We ask at which share of Mg replaced by Zn the formation energy of Mg4SiSnO8 (F-43m) reaches -2.391 eV/atom, within 0.040 eV/atom, and answer this with r2SCAN calculations in the unnamed code. Calculations are available only at the following settings: 0, 25, 50, 75 and 100 %.

Starting at 50 %, the result is -2.294 eV/atom. The value is too high, but with only one point the direction is unclear. A run at 75 % gives -2.079 eV/atom.

Since the value moved in the wrong direction, we turn to 0 %, on the opposite side, which gives -2.717 eV/atom. Since the results at 0 % and 50 % bracket the target, we try 25 %, which lies between them, and obtain -2.506 eV/atom. The search ends without a suitable setting. The target, -2.391 eV/atom, falls between the results for 25 % and 50 %, two adjacent settings, and neither lies within the tolerance. The nearer result is that of 50 %, at -2.294 eV/atom. Interpolating linearly between them suggests the target would be reached near 39 %.

The table below lists every run described above, in the order in which it was carried out.

| share replaced (%) | formation energy (eV/atom) |
|---|---|
| 50 | -2.294 |
| 75 | -2.079 |
| 0 | -2.717 |
| 25 | -2.506 |